At which share of Pb replaced by Sn does the Poisson's ratio of CaPb3 (Cu3Au type) reach 0.3068, within 0.0007? This section answers the question with PBEsol calculations in VASP. You may choose only among 0, 33.3, 66.7 and 100 %, since no other settings can be run.

As a starting point, we take 100 %. The result is 0.2969. The first run used a setting at one end of the range, and its value came out too low. Only settings on one side remain, so the next run uses 33.3 %. It gives 0.3069.

This is within the tolerance, so the search ends after two runs. For exactly 0.3068, interpolation between the runs gives a setting of about 34.0 %.